Target: a minimum direct gap of 3.21 eV for Mg2Ga3InO8 (R-3m), within 0.01 eV. Calculations with r2SCAN in VASP 6.6.1 search over biaxial strain in the (0001) plane. All crystal structures had first been relaxed with PBEsol. Runs can be made at -1.6, -0.8, 0, +0.8 and +1.6 % and at no other settings.

The search starts at 0 % and gets 3.36 eV. One run cannot tell which way lowers the value. A run at +0.8 % gives 3.29 eV. A linear estimate from the last two runs puts the target near +1.71 %. The closest setting, +1.6 %, yields 3.21 eV. That meets the target of 3.21 eV within tolerance. The search stops here, after three runs.